The candidates are 12 crystals with the wurtzite structure. The goal is a refractive index of 1.765, within 0.040. We calculate the refractive index of one candidate after another, with PBE in Quantum ESPRESSO. Earlier calculations give the minimum direct gap of each candidate. The table lists them.

| candidate | minimum direct gap (eV) |
|---|---|
| BAs | 2.1 |
| MgTe | 2.4 |
| LiF | 7.7 |
| GaN | 1.7 |
| ZnS | 2.1 |
| BeSe | 4.0 |
| AgI | 1.4 |
| AlN | 4.0 |
| MgO | 3.4 |
| LiCl | 5.9 |
| LiBr | 4.9 |
| LiI | 4.4 |

Earlier results for crystals with the wurtzite structure help here. In these, the refractive index is mostly lower when the minimum direct gap is larger.

1. The first candidate is LiCl. Its refractive index comes out as 1.564.
2. That is too low. So a crystal with a smaller minimum direct gap is next: LiBr, with 4.9 eV. It gives 1.656.
3. Below the target. The next candidate, BeSe, has a smaller minimum direct gap of 4.0 eV. It gives 2.450.
4. A linear estimate from the last two results gives a minimum direct gap of about 4.8 eV. The closest remaining candidate is LiI (4.4 eV). Its result is 1.776.

This crystal fits. The search stops here.